### Finding the biaxial strain in the (0001) plane at which W4MoN5 (P-6m2) reaches a wanted mean nearest-neighbour distance

For W4MoN5 (P-6m2), we ask which biaxial strain in the (0001) plane gives a mean nearest-neighbour distance of 2.1924 Å, with a tolerance of 0.0010 Å, and answer it with PBE runs in CP2K. Runs can be performed at -2, -1, 0, +1 and +2 %, but not at any intermediate setting.

At 0 %, the first result is 2.1793 Å.

The value we have is too low, and stretching a crystal usually moves its atoms apart. This places the next run at +2 %, which returns 2.1929 Å.

This lies within the tolerance, which completes the search.